## Screening crystals of space group Pm-3m by maximum zone-centre phonon frequency without LO shift

Goal: find, among 11 crystals of space group Pm-3m, a crystal whose maximum zone-centre phonon frequency without LO shift is within 20.0 cm⁻¹ of 605.8 cm⁻¹. The maximum zone-centre phonon frequency without LO shift of each candidate is calculated separately with PET-MAD-S 1.6 in UPET.

The table below lists the mean nearest-neighbour distance of every candidate, taken from earlier calculations.

| candidate | mean nearest-neighbour distance (Å) |
|---|---|
| Lu3InC | 2.57 |
| BaB6 | 1.95 |
| HfTa3C4 | 2.25 |
| SrCd3O4 | 2.41 |
| Ca3PbO | 2.62 |
| Sr3CdF8 | 2.42 |
| Ba3CdF8 | 2.49 |
| Ca3SiO | 2.54 |
| V4C | 2.14 |
| Ca3SbCl3 | 2.97 |
| Mg3BiH3 | 2.67 |

Within crystals of space group Pm-3m, earlier results link a larger mean nearest-neighbour distance to a lower maximum zone-centre phonon frequency without LO shift in most cases. Candidates are chosen with this in mind.

The search begins with Ca3SiO, which gives 355.2 cm⁻¹.

Too low. Next is HfTa3C4, whose mean nearest-neighbour distance is smaller at 2.25 Å. Result: 623.2 cm⁻¹.

This crystal meets the target of 605.8 cm⁻¹, and the search stops here.